Among 11 films that contain aluminium, we look for one with an electron affinity of 4.027 eV, within 0.060 eV. Each candidate is calculated in turn with r2SCAN in GPAW 26.7.0. Before these calculations, the crystal structures had been relaxed with PBE. Earlier calculations give the band gap of each candidate:

```
candidate             crystal structure                     film  band gap (eV)
AlGaAsN(11-20)                     P3m1                    3.6 Å           2.62
AlN(11-20)                     wurtzite                    9.4 Å           3.53
Al4GaAs5(100)                      Imm2                    8.1 Å           1.52
GaAlAs2(11-20)                      R3m                   10.2 Å           1.14
AlGa2As2P(100)                     Imm2                    8.0 Å           1.46
ScAl2GaN4(110)                     P4mm                    4.3 Å           1.41
AlGa2In3As3P3(10-10)               P31m                   18.5 Å           1.07
Al2GaAs3(100)                      Imm2                   10.2 Å           1.14
Al3GaAs3P(010)                       Cm                    8.0 Å           1.50
Ga3AlN4(010)                         Cm                    8.0 Å           2.29
AlGaInAs3(010)                        –  10 Å, As at the surface           1.09
```

Previous work on films that contain aluminium shows that their band gaps and electron affinities mostly move in opposite directions, which guides the selection. The first candidate is GaAlAs2(11-20), with an electron affinity of 4.287 eV. The last value is too high. A larger band gap points to AlGa2As2P(100), at 1.46 eV, which gives 4.048 eV. This crystal is therefore the one sought, and the search ends after two runs.